The task was to find, by calculation with MACE-MPA-0 in MACE, the share of S replaced by Te at which Mg2HgSeS2 (P3m1) has a mean nearest-neighbour distance of 2.541 Å within 0.003 Å. I should say that runs are possible at 0, 12.5, 50, 87.5 and 100 % and at nothing in between.

The first setting tried was 100 %, and it gave 2.728 Å.

The first run was at one end of the available settings, and its result came out too high. That leaves only the settings on one side, so the next run used 87.5 %, which gives 2.694 Å.

The result moved towards the target but didn't reach it, so I went on to 12.5 %, which gave 2.547 Å.

That is an improvement, but not yet enough, so the next setting was 0 %, further in the same direction. It gave 2.532 Å.

Neither 0 % nor 12.5 % gives a result within the tolerance, although they are neighbouring settings and 2.541 Å lies between their results. Of the two, 12.5 % comes closest, at 2.547 Å. Drawing a straight line between the two results puts the target at about 7 %.